The volume per atom of MgO (rock salt) is calculated at several values of biaxial strain in the (001) plane with PBE in VASP 6.6.1, until it reaches 9.78 Å³ to within 0.02 Å³. The settings open to calculation are limited to -0.8, 0, +0.8 and +1.6 %.

Starting at 0 %, the result is 9.57 Å³. At this stage the result is too low. It is known that stretching a crystal usually gives it more volume, so the search moved to +0.8 %, which gave 9.68 Å³. On a linear estimate from the two latest runs, the target lies near +1.53 %. The nearest setting is +1.6 %, giving 9.78 Å³. This meets the target within the tolerance, so the search is complete after three runs.